**Screening films that contain silicon for a set value of ionisation energy**

The task is to find, among 15 films that contain silicon, one with an ionisation energy of 5.590 eV within 0.100 eV. The ionisation energy is calculated with HSEsol in VASP, candidate by candidate. The crystal structures were relaxed beforehand with PBE. The band gap of each candidate is known from earlier calculations:

```
candidate       crystal structure                    film  band gap (eV)
Li4SiGeS6(010)                 Cm                  17.7 Å          3.411
SiO2(110)                  C222_1                  13.2 Å          3.129
Sr2Si(010)                   Pnma                  10.3 Å          0.423
Si3N4(0001)                P6_3/m                   7.3 Å          3.148
SiGeO4(010)                  Cmmm                  12.4 Å          3.726
SiC(10-10)               wurtzite         5.4 Å, H-capped          4.394
TiSiO4(100)                Pmn2_1                   8.5 Å          3.743
Si3SnC4(11-20)                R3m                   6.4 Å          1.248
SiGe(001)                    Pnma         6.8 Å, H-capped          1.527
Si5Ge(11-20)                 P3m1         3.9 Å, H-capped          2.793
TiPtSi(110)          half-Heusler                   8.3 Å          0.525
SiGeSn(010)                    Cm         4.2 Å, H-capped          2.558
Si5Se2O8(001)                   –  9 Å, Se at the surface          3.493
Si2Ge3Sn(100)               I-4m2         4.1 Å, H-capped          2.098
Si2Ge(11-20)                 P3m1         7.9 Å, H-capped          1.835
```

Earlier results show that for films that contain silicon the band gap and the ionisation energy mostly rise together: a larger band gap, a higher ionisation energy. The choice follows this rule.

We start with Si5Se2O8(001). Its ionisation energy comes out as 7.239 eV.

The result is above the target, so the next candidate has a smaller band gap. Si2Ge3Sn(100), at 2.098 eV, gives 5.180 eV.

A straight line through the last two results puts the target at a band gap of about 2.376 eV. Of the remaining candidates, SiGeSn(010) comes nearest (2.558 eV) and gives 5.462 eV.

A straight line through the last two results meets the target at a band gap of about 2.767 eV, so we calculate Si5Ge(11-20), the nearest remaining at 2.793 eV, and get 5.563 eV.

The target of 5.590 eV is met, and the search ends with this crystal.